**Screening films that contain sodium for a specified ionisation energy**

The question in this section is which of 10 films that contain sodium has an ionisation energy of 4.80 eV, to within 0.10 eV. The ionisation energy was calculated one candidate at a time with r2SCAN in the unnamed plane-wave code. The following table shows the band gap of each candidate, which was obtained in earlier calculations.

\begin{tabular}{lrrr}
\hline
candidate & crystal structure & film & band gap (eV) \\
\hline
NaAgCl2(001) & – & 11 Å, Na at the surface & 2.385 \\
NaCoO2(11-20) & R-3m & 10.1 Å & 0.528 \\
Na2HfZnO4(010) & C2/m & 6.3 Å & 2.842 \\
NaBiS2(11-20) & R-3m & 16.3 Å & 1.925 \\
NaIO4(001) & I4\_1/a & 11.4 Å & 2.817 \\
K2Na3Cl5(100) & I4/mmm & 6.3 Å & 4.823 \\
Na3Bi(110) & Fm-3m & 16.1 Å & 0.163 \\
NaCdSb(010) & Pnma & 11.8 Å & 0.599 \\
Na2LiRh3O6(010) & C2/m & 14.1 Å & 0.182 \\
K3Na2Cl5(110) & – & 11 Å, Na at the surface & 4.680 \\
\hline
\end{tabular}

Earlier results for films that contain sodium show that those with a larger band gap mostly have a higher ionisation energy, and this was used to guide the choice of candidates.

First, NaCdSb(010) was calculated, and the result is 4.07 eV. The result falls short of the target, so NaAgCl2(001) was chosen for its larger band gap (2.385 eV). It gives 5.04 eV. Based on a straight line through the last two results, the band gap needed is about 1.943 eV. The closest remaining candidate is NaBiS2(11-20) (1.925 eV), giving 4.99 eV. The closest result obtained was 4.99 eV, for NaBiS2(11-20). According to the trend in the results and the guiding rule, a band gap between 0.599 eV and 1.925 eV would be needed, but no candidate left to try had a value in that range, and so the search was brought to an end at this point.